## Which of the crystals of four elements reaches a target band gap

The question is which of 12 crystals of four elements has a band gap of 2.872 eV, to within 0.100 eV. We answer it with PBEsol+D3 calculations in GPAW, one candidate at a time. We use crystal structures that were previously relaxed with r2SCAN.

For every candidate, the mean atomic mass is already known and appears in the following table.

\begin{tabular}{lrr}
\hline
candidate & structure & mean atomic mass (u) \\
\hline
LaLuMgO4 & I4mm & 57.45 \\
Zn3CdTe2Se2 & P3m1 & 90.21 \\
ZnCd2Hg3Te6 & P3m1 & 138.13 \\
SiGeSn2O8 & Imm2 & 38.84 \\
CdHgSeS & Pmm2 & 106.01 \\
Al2Ga2SbN3 & Pm & 44.65 \\
Zn3Si2GeP6 & C2 & 42.57 \\
BeCd4Te3Se2 & Cm & 99.94 \\
KAlSnO4 & P31c & 35.54 \\
Sr2MgSi2O7 & P-42\_1m & 30.64 \\
ZnInBiTe & R3m & 129.19 \\
LuMgCuAs2 & P3m1 & 82.53 \\
\hline
\end{tabular}

Earlier results for crystals of four elements show that those with a higher mean atomic mass mostly have a smaller band gap, and this trend guides the choice among the candidates.

The first candidate, ZnInBiTe, gives 0.000 eV. The value falls short of the target, and we choose LaLuMgO4, whose mean atomic mass is lower at 57.45 u. It gives 2.833 eV. This crystal is the one sought, and the search ends.